We want a mean nearest-neighbour distance of 2.3544 Å for La5YO9 (Cm), within 0.0020 Å. The setting to change is the biaxial strain in the (010) plane. All runs are PBEsol calculations in SIESTA 5.4.2. Only a fixed set of settings can be used. These are -3.6, -2.4, -1.2 and 0 %.

Our first calculation is at 0 %. It yields 2.3594 Å. From physics we know that stretching a crystal usually moves its atoms apart. The current value is too high, so we move to -1.2 %. The result is 2.3507 Å. We end with the pair -1.2 % and 0 %. They are neighbours, and their results lie on either side of 2.3544 Å. Neither is within the tolerance. The closer one is -1.2 %, at 2.3507 Å. Along a straight line between the two results, the target would be reached at about -0.7 %.